Here we ask which of 14 crystals that contain lead comes within 0.010 states/eV per atom of a density of states near the Fermi level of 0.228 states/eV per atom. Calculations with r2SCAN+rVV10 in VASP are run for one candidate after another.

From earlier calculations, we already know the mean nearest-neighbour distance of each candidate. The table below lists these values.

| candidate | structure | mean nearest-neighbour distance (Å) |
|---|---|---|
| GePb3C4 | Pmm2 | 2.06 |
| CdCuPb2O4 | P4mm | 2.16 |
| BaSrPb2O6 | P4mm | 2.29 |
| Si4Ge2PbC3 | Imm2 | 2.04 |
| LiPb | CsCl type | 3.05 |
| Na2LiPb | F-43m | 3.18 |
| Lu2Pd2Pb | P4/mbm | 2.85 |
| SiPbC2 | Pmm2 | 1.89 |
| SiPb3C2 | P3m1 | 2.20 |
| SiPb2C | P-6m2 | 2.41 |
| NbSnPbC | R3m | 2.35 |
| BaPbO3 | cubic perovskite | 2.33 |
| MgPbS2 | P-6m2 | 2.53 |
| Si3Ge2PbC2 | P3m1 | 2.15 |

We can use what earlier results tell us about crystals that contain lead. In these, the ones with a larger mean nearest-neighbour distance mostly also have a higher density of states near the Fermi level, and this steers the search.

First up is Si3Ge2PbC2. Its density of states near the Fermi level is 0.150 states/eV per atom. The value lies below the target, so we turn to BaPbO3, whose mean nearest-neighbour distance of 2.33 Å is larger. It comes out at 0.369 states/eV per atom. From a straight line through the previous two results, the target should sit at a mean nearest-neighbour distance near 2.21 Å. The best match left is SiPb3C2, whose mean nearest-neighbour distance is 2.20 Å, and it gives 0.260 states/eV per atom. Drawing a straight line through the last two results, we expect the target near a mean nearest-neighbour distance of 2.16 Å. The closest remaining candidate is CdCuPb2O4, at 2.16 Å, which gives 0.230 states/eV per atom. This is the crystal we were looking for.